Target: a formation energy of -0.597 eV/atom ± 0.030 eV/atom, sought among 12 crystals that contain sulfur. Each candidate is a separate optB86b-vdW calculation in VASP. The candidates and their mean nearest-neighbour distances, as obtained in earlier calculations, are as follows:

```json
[
  {"candidate": "ZrSeS", "structure": "P3m1", "mean nearest-neighbour distance (Å)": 2.6306},
  {"candidate": "SnPbSeS", "structure": "Pmm2", "mean nearest-neighbour distance (Å)": 2.8826},
  {"candidate": "Ga4Te2SeS", "structure": "P3m1", "mean nearest-neighbour distance (Å)": 2.5021},
  {"candidate": "Al4TeSeS2", "structure": "P3m1", "mean nearest-neighbour distance (Å)": 2.4525},
  {"candidate": "MgZn3TeSe2S", "structure": "Pm", "mean nearest-neighbour distance (Å)": 2.4641},
  {"candidate": "Zn2AlAgS4", "structure": "I-42m", "mean nearest-neighbour distance (Å)": 2.3191},
  {"candidate": "Sb4Te3S3", "structure": "C2/m", "mean nearest-neighbour distance (Å)": 2.7878},
  {"candidate": "NbWS4", "structure": "P-6m2", "mean nearest-neighbour distance (Å)": 2.4490},
  {"candidate": "In3TlS4", "structure": "I-42m", "mean nearest-neighbour distance (Å)": 2.7135},
  {"candidate": "BeCdSeS", "structure": "P3m1", "mean nearest-neighbour distance (Å)": 2.2991},
  {"candidate": "Sn4PbS5", "structure": "I4/mmm", "mean nearest-neighbour distance (Å)": 2.8713},
  {"candidate": "Ge4TeSeS2", "structure": "Pm", "mean nearest-neighbour distance (Å)": 2.5468}
]
```

The choice was guided by earlier results for crystals that contain sulfur: where the mean nearest-neighbour distance is larger, the formation energy is mostly higher as well.

The first candidate is ZrSeS, with a formation energy of -1.540 eV/atom. With the result too low, the next choice is SnPbSeS, which has a larger mean nearest-neighbour distance (2.8826 Å). The calculation gives -0.560 eV/atom. Taking the last two results as points on a straight line places the target at a mean nearest-neighbour distance near 2.8731 Å. With 2.8713 Å, Sn4PbS5 is the nearest remaining candidate. It gives -0.613 eV/atom. This crystal is therefore the one sought, and the search ends here.